For MoB2 (P6/mmm), I searched for the pressure that brings the lattice parameter a to 2.983 Å ± 0.002 Å. All runs used LDA in CP2K. I can only run calculations at the following settings: 0, 5, 10, 15 and 20 GPa.

Starting point: 15 GPa, result 2.960 Å.

The value so far is too low. Since pressure usually shortens the lattice parameters, I moved to 5 GPa, which gave 2.983 Å.

The result lies within the tolerance of the target, so no further runs are needed.